# Finding the biaxial strain in the (010) plane that gives Fe3Se4 (C2/m) a chosen mean nearest-neighbour distance

Here the biaxial strain in the (010) plane serves as the setting to be tuned. The goal is a mean nearest-neighbour distance of 2.342 Å for Fe3Se4 (C2/m), within 0.001 Å, as calculated with PBEsol in GPAW 26.7.0. The search is restricted to -1.6, -0.8, 0, +0.8 and +1.6 %, since runs are possible at these settings alone.

The search begins at -0.8 %, which gives 2.349 Å.

It is known that stretching a crystal usually moves its atoms apart. With the current value too high, this fixes the side on which the next setting lies. The run at -1.6 % gave 2.342 Å. The result meets the target of 2.342 Å within the tolerance. No further run is needed, and the search ends after two runs.